To find a crystal among 10 crystals that contain mercury whose effective hole mass equals 0.26 mₑ within 0.06 mₑ, we calculated the effective hole mass candidate by candidate using PBEsol in VASP. The table below lists the minimum direct gap of each candidate, as known from earlier calculations.

```
candidate          minimum direct gap (eV)
Mg2ZnHg3O6 (C2/m)                    1.658
Mg7HgTe8 (Pm)                        1.339
Zn2BeHgTe4 (C2)                      0.932
Mg4HgTe5 (R3m)                       0.755
Cd5HgSeS5 (P3m1)                     0.408
Ag6HgCl8 (Fm-3m)                     0.755
LiHgPO4 (Pnma)                       1.566
Zr2CdHgS6 (R32)                      1.165
Mg5HgS6 (P3m1)                       1.358
Be3HgSe2S2 (P3m1)                    1.359
```

Earlier results for crystals that contain mercury show that those with a larger minimum direct gap mostly also have a larger effective hole mass, and this trend guided the choice among the candidates.

We began with Mg7HgTe8, for which the calculation yields 0.37 mₑ.

As the value lies above the target, the search continued with Zr2CdHgS6, which has a smaller minimum direct gap of 1.165 eV and gives 0.85 mₑ.

The value for Zr2CdHgS6 departs further from the target, against the expected trend, so the minimum direct gap evidently does not determine the outcome on its own. We nevertheless continued the search. As the value lies above the target, the search continued with Mg4HgTe5, which has a smaller minimum direct gap of 0.755 eV and gives 0.21 mₑ.

With agreement within the tolerance, this crystal is the one sought, found after three runs.